## Screening crystals that contain aluminium for a target band gap

Aim: a crystal among 10 crystals that contain aluminium with a band gap of 0.99 eV, within 0.09 eV. Method: PBE in VASP, one candidate at a time. The table below lists the mean nearest-neighbour distance of each candidate, taken from earlier calculations.

| candidate | mean nearest-neighbour distance (Å) |
|---|---|
| LaYAl4Rh6 (P6/mmm) | 2.6153 |
| Al2SbP2N (I-4m2) | 2.2269 |
| Sc2Al2BN5 (R3m) | 1.8442 |
| Al4InN5 (R3m) | 1.9171 |
| Y3Al3In2N8 (Pm) | 2.0246 |
| Al2GaPN2 (P2_1) | 2.0029 |
| LuTa2AlSe8 (Cm) | 2.4621 |
| AlGaAsP (I2_12_12_1) | 2.4173 |
| Al3NiRhRu (P4mm) | 2.5514 |
| Al2BAs3 (P3m1) | 2.2866 |

For crystals that contain aluminium, earlier results show the mean nearest-neighbour distance and the band gap mostly moving in opposite directions: a larger mean nearest-neighbour distance, a smaller band gap. I choose the candidates with this in mind.

The first candidate is Al2SbP2N, which gives 0.00 eV. With the result below the target, I go to a smaller mean nearest-neighbour distance and calculate Al4InN5 (1.9171 Å). It gives 1.27 eV. Drawing a straight line through the last two results gives a mean nearest-neighbour distance of about 1.9854 Å for the target. Of those left, Al2GaPN2 is closest, at 2.0029 Å. The result is 2.58 eV. For Al2GaPN2, the value went the wrong way, contrary to the rule of thumb, so the mean nearest-neighbour distance does not decide everything. I go on. With the result above the target, I go to a larger mean nearest-neighbour distance and calculate Y3Al3In2N8 (2.0246 Å). It gives 0.94 eV. That matches the target of 0.99 eV within the tolerance, and I stop after four runs.